Calculations with PBEsol in VASP determine the biaxial strain in the (001) plane at which the volume per atom of KAlTe2 (I4/mcm) comes to 30.73 Å³, within 0.10 Å³. The choice of setting is restricted to -2, -1, 0, +1 and +2 %.

First run: 0 %, with 31.20 Å³. The current value is too high. It is known that stretching a crystal usually gives it more volume, so the search moves to -1 % and obtains 30.67 Å³. The result is within the tolerance, so the search stops here, after two runs.